Using SevenNet with SevenNet-l3i5, I determine which of 14 crystals that contain gallium has an elastic constant C44 of 49 GPa, to within 3 GPa, by calculating one candidate after another.

Before starting, I collect the known mean nearest-neighbour distance of each candidate from earlier calculations in a table.

| candidate | structure | mean nearest-neighbour distance (Å) |
|---|---|---|
| MgGaInS4 | R3m | 2.469 |
| Al3Ga2N5 | R3m | 1.914 |
| Al3GaS6 | R-3 | 2.394 |
| MgScGa3CdO8 | R3m | 2.037 |
| VGaC2 | P3m1 | 1.957 |
| Lu3GaInN5 | R3m | 2.314 |
| Na3Ga2Tl3N6 | P-6 | 2.072 |
| Ga3In2Sb5 | R3m | 2.734 |
| YAl2GaN4 | P-42m | 1.991 |
| AlGa4AsP4 | R3m | 2.387 |
| CeGa2Ir2 | I4/mmm | 2.644 |
| Sc2AlGaO6 | P-6m2 | 1.955 |
| Al2GaInSe6 | R3 | 2.548 |
| Mg2ScGa3O8 | R-3m | 2.015 |

I guide the choice by a trend seen in earlier results for crystals that contain gallium: those with a larger mean nearest-neighbour distance mostly have a lower elastic constant C44.

I begin with YAl2GaN4 and obtain an elastic constant C44 of 61 GPa.

The value is above the target. I move to Na3Ga2Tl3N6, whose mean nearest-neighbour distance is larger (2.072 Å), and obtain 23 GPa.

From a straight line through the previous two points, I expect the target at a mean nearest-neighbour distance of roughly 2.017 Å. I calculate Mg2ScGa3O8 (2.015 Å), the nearest one left, and obtain 58 GPa.

A straight line through the last two results puts the target at a mean nearest-neighbour distance of about 2.030 Å. Among the remaining candidates, MgScGa3CdO8 comes nearest (2.037 Å). It gives 48 GPa.

That matches the target of 49 GPa within the tolerance, and I stop after four runs.